Which of 9 crystals with the Heusler structure has an elastic constant C44 of 87 GPa, to within 4 GPa? The elastic constant C44 is obtained candidate by candidate from PBE calculations in GPAW 26.7.0.

Each candidate's mean nearest-neighbour distance has been determined in earlier calculations. The values are as follows.

| candidate | mean nearest-neighbour distance (Å) |
|---|---|
| NbAlW2 | 2.763 |
| Li2LaGa | 2.993 |
| CdFeCo2 | 2.582 |
| TaV2W | 2.707 |
| Al2CoNi | 2.496 |
| NbWMo2 | 2.767 |
| ZrCu2Au | 2.734 |
| Li2LaIn | 3.087 |
| Li2LaAl | 3.030 |

For crystals with the Heusler structure, previous results show a lower elastic constant C44 in most cases where the mean nearest-neighbour distance is larger. This relation directs the search.

The first candidate is Li2LaGa, with an elastic constant C44 of 22 GPa. A result below the target calls for a crystal with a smaller mean nearest-neighbour distance. The next candidate, TaV2W (2.707 Å), gives 47 GPa. As the result falls short of the target, the next candidate has a smaller mean nearest-neighbour distance. This is Al2CoNi, at 2.496 Å, which gives 128 GPa. Following a straight line through the two most recent results leads to a mean nearest-neighbour distance near 2.603 Å. The next candidate is therefore CdFeCo2, at 2.582 Å, giving 89 GPa. This crystal is therefore the one sought, and the search ends.